Our search covers 9 crystals of space group Cmm2. The target is a mean nearest-neighbour distance of 2.50 Å with a tolerance of 0.02 Å. Each step is one calculation with LDA in VASP 6.6.1. We start from what is known. The following table lists the mean atomic mass of each candidate.

```
candidate	mean atomic mass (u)
TaNb2WO8	56.55
V2WO8	37.61
TiTaNbMo3	101.60
IrRu2MoO8	51.53
Si5GePb2	78.43
ZnGa2Se2S2	60.98
Sc2ZnSe2S2	53.91
SiGeSn2Se8	80.83
Hf2TaIrO8	71.51
```

Earlier results for crystals of space group Cmm2 show that those with a higher mean atomic mass mostly have a larger mean nearest-neighbour distance. We use this to guide the choice. Our first calculation is for IrRu2MoO8. The mean nearest-neighbour distance is 1.93 Å. That is too low, so next we pick a crystal with a higher mean atomic mass: Si5GePb2, at 78.43 u. It gives 2.45 Å. A straight line through the last two results puts the target at a mean atomic mass of about 81.02 u. Of the crystals left, SiGeSn2Se8 comes nearest, with 80.83 u. It gives 2.50 Å. This is within the tolerance of the target, so this crystal is the one we were looking for.